How the share of S replaced by Se must be set to reach the wanted formation energy in PtSn3S8 (R-3m)

Find the share of S replaced by Se that brings the formation energy of PtSn3S8 (R-3m) to −0.3678 eV/atom within 0.0030 eV/atom. Calculations use PBEsol in VASP. The runs are restricted to 0, 25, 50, 87.5 and 100 %, and no other settings are available.

The first run, at 87.5 %, gives −0.3732 eV/atom. This is too low, and one run does not show which way to go, so a second run is made at 100 %. It gives −0.3662 eV/atom. This falls within the tolerance, which ends the search.